Crystals of space group I4/mcm with a desired mean nearest-neighbour distance

This search identifies, among 9 crystals of space group I4/mcm, a crystal whose mean nearest-neighbour distance equals 2.89 Å within 0.03 Å, calculating one candidate at a time (MACE-MPA-0, MACE). Each candidate's mean atomic mass is available beforehand:

| candidate | mean atomic mass (u) |
|---|---|
| In2Ni | 96 |
| SrPdF4 | 45 |
| BaPbO3 | 79 |
| Co2Ru | 73 |
| CaPbO3 | 59 |
| SrHfO3 | 63 |
| MnCdO3 | 43 |
| SrPbO3 | 69 |
| La3In4Cl | 114 |

Guided by earlier results, in which crystals of space group I4/mcm with a higher mean atomic mass mostly show a larger mean nearest-neighbour distance, the search proceeds accordingly.

The calculation begins with Co2Ru and yields 2.26 Å.

The result falls short of the target. Next is La3In4Cl, with a higher mean atomic mass of 114 u, which yields 3.03 Å.

The linear estimate is a mean atomic mass of about 107 u. In2Ni, whose mean atomic mass is 96 u, comes nearest and gives 2.74 Å.

No untried candidate has a mean atomic mass between 96 u and 114 u, the interval implied by the results so far and by the rule guiding the search. The search therefore ends without a match. The closest result is 3.03 Å, for La3In4Cl.